The task is to find, among 11 crystals of space group Cm, a crystal whose minimum direct gap is 0.425 eV to within 0.070 eV. Candidates are computed one by one with r2SCAN+rVV10 in the unnamed plane-wave code. The geometries used here come from an earlier relaxation with rVV10. We already have the mean atomic mass for all candidates. These values are listed here.

\begin{tabular}{lr}
\hline
candidate & mean atomic mass (u) \\
\hline
Ge3Sn5O8 & 58.7 \\
CdSnO2 & 65.8 \\
Mo2Te2SeS & 93.0 \\
GeSnO2 & 55.8 \\
Cd3Sn5O8 & 66.2 \\
SnPbO2 & 89.5 \\
ZnSiSe3 & 66.1 \\
HfTiGe2Te8 & 116.0 \\
W3MoTeSe7 & 110.7 \\
GeSb2Te2Se2 & 104.2 \\
AlBN2 & 16.5 \\
\hline
\end{tabular}

We choose with a rule drawn from earlier results for crystals of space group Cm: a higher mean atomic mass mostly means a smaller minimum direct gap. We start with Mo2Te2SeS, whose minimum direct gap comes out as 0.815 eV. The result lies above the target. We therefore move to W3MoTeSe7, with a higher mean atomic mass of 110.7 u, and obtain 1.285 eV. The result for W3MoTeSe7 runs against the guide and away from the target, which shows that the mean atomic mass alone does not settle the matter. The search continues. To bring the value down, we pick HfTiGe2Te8, whose mean atomic mass of 116.0 u is higher. This yields 0.416 eV. That matches 0.425 eV within the tolerance, so this crystal is the one sought, found after three runs.